Using PET-MAD-S 1.6 in UPET, I looked for the pressure at which the mean nearest-neighbour distance of YGeSbS4 (I-4m2) equals 2.6806 Å to within 0.0020 Å. I could only run the calculations at 0, 1, 2 and 3 GPa, so the answer has to come from those settings.

My first run, at 1 GPa, gives 2.7059 Å. So far the value was too high. It is well established that pressure usually brings the atoms closer together, so the next setting to try was 2 GPa, and it gave 2.6930 Å. Drawing a straight line through the last two results, I expect the target near 3.0 GPa. I ran the closest available setting, 3 GPa, and got 2.6798 Å. That is close enough to the target of 2.6806 Å, so the search ends after three runs.